Objective: find the biaxial strain in the (10-10) plane at which the density of PdMoGe (P-62m) reaches 10.07 g/cm³ within 0.02 g/cm³. Each run is a PET-OMat-S calculation in UPET. Runs are available only at the following settings: -3, -1.5, 0, +1.5 and +3 %.

First run: setting 0 %, result 9.85 g/cm³. As stretching a crystal usually lowers its density, a value that is too low indicates on which side to continue. The next run uses -1.5 % and yields 9.97 g/cm³.

A straight line through the two most recent results crosses the target at approximately -2.7 %. Calculated at -3 %: 10.06 g/cm³. The tolerance is met. No further runs are made.

Runs, in chronological order:

```
strain (%)  density (g/cm³)
0                      9.85
-1.5                   9.97
-3                    10.06
```